The question is at which number of layers the band gap of CdI2 (P-3m1) reaches 2.424 eV, within 0.010 eV. Calculations with PBE+D3(BJ) in VASP answer it. The set of accessible settings is limited to 1, 2, 3 and 4 layers.

A first run at 4 layers gives 2.179 eV. The first run used a setting at one end of the range. Its result was too low. Only settings on one side now remain. The next run uses 3 layers. It gives 2.192 eV. The last change helped but fell short. The next setting, 2 layers, lies further in the same direction. It gives 2.309 eV. Moving on in the same direction, the next run is at 1 layer. The result is 2.427 eV. This matches the target of 2.424 eV closely enough. The search ends.